For Ta3NbSi4 (Pmmm), the pressure is sought at which the lattice parameter a comes to 3.476 Å, with a tolerance of 0.004 Å. Each run uses r2SCAN as implemented in the unnamed code. The available runs are restricted to the settings 0, 5, 10 and 20 GPa.

The search starts at 0 GPa, where the result is 3.556 Å. As the current value is too high and pressure usually shortens the lattice parameters, the search moves to 5 GPa. The result there is 3.533 Å. Drawing a straight line through the two most recent results gives about 17.4 GPa for the target. The run at 20 GPa, the nearest available setting, gives 3.474 Å. The result agrees with the target of 3.476 Å within the tolerance, so no further run is needed.